Which of 13 crystals of three elements has a maximum zone-centre phonon frequency without LO shift of 102.92 cm⁻¹, within 10.00 cm⁻¹? The maximum zone-centre phonon frequency without LO shift is calculated for one candidate at a time with r2SCAN in GPAW 26.7.0. For each candidate the mean atomic mass is known beforehand:

```
candidate,mean atomic mass (u)
LiAg2Sb (Heusler),86
NaInTe2 (I4/mcm),98
RbKAu2 (Heusler),130
TaAlFe2 (Heusler),80
YTlAu2 (Heusler),172
SrCd2As2 (P-3m1),92
ZrNiSn (half-Heusler),90
NaLi2Sb (Heusler),40
NaCrSe2 (R-3m),58
Si3Ge4Sn (P-43m),62
ZnCdTe2 (P-4m2),108
Si3Ge2Sn (P3m1),58
Pb4Se3S (P4/mmm),137
```

For crystals of three elements, earlier results indicate that the maximum zone-centre phonon frequency without LO shift mostly falls as the mean atomic mass rises: a higher mean atomic mass usually means a lower maximum zone-centre phonon frequency without LO shift. This informs the selection. LiAg2Sb is taken first and gives 227.84 cm⁻¹. To lower the result, RbKAu2, with a higher mean atomic mass of 130 u, is calculated next: 99.20 cm⁻¹. It is thus the crystal sought, found after two runs.